We look for the share of Mg replaced by Zn that gives MgO (rock salt) a mean nearest-neighbour distance of 2.118 Å, within 0.002 Å, using MACE-MPA-0+D3(BJ) calculations in MACE. Runs can only be set up at the following settings: 0, 25, 50, 75 and 100 %.

At 0 %, the first run gives 2.105 Å. Since the starting setting was an extreme one and its result came out too low, the search can only move in one direction. Trying 50 % gives 2.130 Å. From a linear estimate based on the last two runs, the target lies near 26 %. The closest setting we can use is 25 %, giving 2.118 Å. That is close enough to 2.118 Å to lie within the tolerance, so the search stops after three runs.